**Shear strain between [010] and [001] as a control on the mean nearest-neighbour distance of Ta5MoC6 (C2/m)**

For Ta5MoC6 (C2/m), the question is which shear strain between [010] and [001] yields a mean nearest-neighbour distance of 2.1865 Å within 0.0020 Å. Calculations with PBEsol, carried out in VASP 6.6.1, provide the answer. Calculations are available only at the following settings: 0, +1.8, +3.6 and +5.4 %.

Starting at 0 %, the result is 2.2054 Å.

A value that is too high at the very end of the range leaves only one direction open. The search accordingly moves to +3.6 %, where the result is 2.1867 Å.

This meets the target of 2.1865 Å within the tolerance, which concludes the search after two runs.